Setting the pressure to hit a target band gap for GaAlAs2 (P-4m2)

To find the pressure that gives GaAlAs2 (P-4m2) a band gap of 1.05 eV (within 0.01 eV), I ran VASP 6.6.1 with PBEsol at several settings. The calculations can only be done at 0, 1, 2 and 3 GPa, so those are the values to pick from.

First I tried 0 GPa. The result was 1.00 eV. Since the first setting sits at the edge of the range and fell short, only one direction is open. I ran 2 GPa next. The result is 1.09 eV. From the last two runs, a linear estimate gives roughly 1.1 GPa. So I ran 1 GPa, the nearest setting. That gave 1.05 eV. This lies within the tolerance of the target. The search took three runs.